The aim is to find the biaxial strain in the (001) plane at which LaAl2Ni (Cmmm) has a mean nearest-neighbour distance of 2.6392 Å, to within 0.0020 Å. Calculations use PBEsol in Quantum ESPRESSO. Calculations can be done at -0.75, 0, +0.75 and +1.5 % only, which sets the resolution of the answer.

The search begins at 0 %, which gives 2.6257 Å. So far the result is too low. It is known that stretching a crystal usually moves its atoms apart. This points to +1.5 % as the next setting, which yields 2.6486 Å. A linear estimate from the last two runs puts the target near +0.88 %. We run at +0.75 %, the closest available setting, and obtain 2.6393 Å. That meets the target of 2.6392 Å within the tolerance. The search ends after three runs.

The table below lists all runs described above, in the order in which they were made.

```
strain (%)  mean nearest-neighbour distance (Å)
0                                        2.6257
1.5                                      2.6486
0.75                                     2.6393
```